I looked for the pressure that brings the lattice parameter c of TaPt2Te6 (C2/m) to 5.603 Å, within 0.010 Å, using LDA in SIESTA 5.4.2. The calculations can only be done at 0, 1.5, 3 and 4.5 GPa. Any answer has to come from that set.

First run: 0 GPa, giving 5.791 Å. The current value is too high, and pressure usually shortens the lattice parameters. That makes 3 GPa the sensible next step. It gave 5.626 Å. The value moved towards the target without reaching it, so 4.5 GPa, further along, is next. It comes out at 5.571 Å. No setting hits the target here. 3 GPa and 4.5 GPa are neighbours, and 5.603 Å lies between their results, but neither lands within the tolerance. The closest is 3 GPa, with 5.626 Å. A straight line between the two results reaches 5.603 Å at about 3.6 GPa.

The table below gathers every run from the steps above, in chronological order.

| pressure (GPa) | c (Å) |
|---|---|
| 0 | 5.791 |
| 3 | 5.626 |
| 4.5 | 5.571 |